Screening crystals of space group P-6m2 for a target shear modulus

The question here is which of 15 crystals of space group P-6m2 has a shear modulus of 45 GPa, within 6 GPa. The shear modulus is calculated one candidate at a time with MACE-MPA-0 in MACE. Previous calculations have established the mean nearest-neighbour distance of each candidate. These values are collected here.

```
candidate   mean nearest-neighbour distance (Å)
Ni3Ag3Sn2                                2.7681
HfTiN2                                   2.2097
Sc2GaN3                                  2.1029
InAgSb2                                  2.9555
ZrHf7N8                                  2.2685
Li3Ga2Ag3                                2.8099
In2Ni3Sn                                 2.6403
GaInCu2Pd2                               2.5850
Zr2HfNbN4                                2.2547
Al3Ni2Cu3                                2.3960
Tl3BrCl2                                 3.3091
CoRu2W                                   2.6069
CaMg4Ta                                  2.8987
HfTaNi6                                  2.5277
SiGe3                                    2.4361
```

Earlier results for crystals of space group P-6m2 show that those with a larger mean nearest-neighbour distance mostly have a lower shear modulus. This guides the choice of the next candidate. We start with Zr2HfNbN4, which gives 160 GPa. This is too high, so a crystal with a larger mean nearest-neighbour distance is next: CaMg4Ta, whose mean nearest-neighbour distance is 2.8987 Å. It gives 11 GPa. A straight line through the last two results places the target at a mean nearest-neighbour distance of about 2.7517 Å. The closest remaining candidate is Ni3Ag3Sn2 (2.7681 Å), which gives 31 GPa. Following a straight line through the last two results, the target should lie near a mean nearest-neighbour distance of 2.6767 Å. The closest remaining candidate, In2Ni3Sn at 2.6403 Å, gives 49 GPa. This crystal is the one sought, and the search ends with four runs in total.